## Crystals that contain phosphorus screened for bulk modulus

The target is a bulk modulus of 65.3 GPa, within 2.0 GPa. The candidates are 13 crystals that contain phosphorus. They are calculated one after the other with PBEsol in VASP.

The table lists the mean nearest-neighbour distance of each candidate from earlier calculations.

```
candidate    structure  mean nearest-neighbour distance (Å)
In4AsP3             Pm                               2.5543
In2BAsP2         I-4m2                               2.3324
InB3P4           I-42m                               2.0473
In2CdSnP4        I-42m                               2.5297
Ga5SbAs2P2       I-4m2                               2.4283
Ca2PI             R-3m                               2.9528
Al6Sb2AsP3          C2                               2.4431
Al8As5P3            Pm                               2.4066
Al3In2As3P2        R3m                               2.4389
Al3SbAsP          Imm2                               2.4677
CaCuP            P-62m                               2.6261
RbCdP           P4/nmm                               2.9452
Al2InAs2P        I-4m2                               2.4566
```

Earlier work on crystals that contain phosphorus links mean nearest-neighbour distance to bulk modulus. A larger mean nearest-neighbour distance mostly comes with a lower bulk modulus. The choice of candidates follows this.

First comes Al8As5P3. The calculated bulk modulus is 77.5 GPa. Since the result is too high, the next choice is In2CdSnP4, with a larger mean nearest-neighbour distance of 2.5297 Å. The calculation gives 65.8 GPa. This is within the tolerance. The search is complete.